From a set of 10 crystals that contain arsenic, a crystal with a minimum direct gap of 0.46 eV, within 0.07 eV, is to be found by successive HSE06+D3(BJ) calculations with VASP. All calculations were carried out on structures previously relaxed with r2SCAN. The candidates are listed below together with their known mean atomic masses.

```
candidate      structure  mean atomic mass (u)
AlIn4As3P2           R3m                 77.30
Ga3In2As5            R3m                 81.34
GaIn2SbAs2          Imm2                 95.16
CdSnAs2            I-42d                 95.24
NaZnAs      half-Heusler                 54.43
GaIn5As6            P3m1                 91.11
CdGeAs2            I-42d                 83.72
Al2InAs2P           P3m1                 58.27
Al5InSb5As            Cm                 77.79
Al4As3P            P-43m                 45.46
```

In previous results for crystals that contain arsenic, the mean atomic mass and the minimum direct gap tend to move in opposite directions, so a higher mean atomic mass is taken to indicate a smaller minimum direct gap when candidates are selected.

The first candidate, Al4As3P, yields a minimum direct gap of 2.03 eV. As the result is too high, CdGeAs2 is calculated next, its mean atomic mass of 83.72 u being higher. It yields 0.45 eV. The target of 0.46 eV is thus met by this crystal, and no further candidates were examined.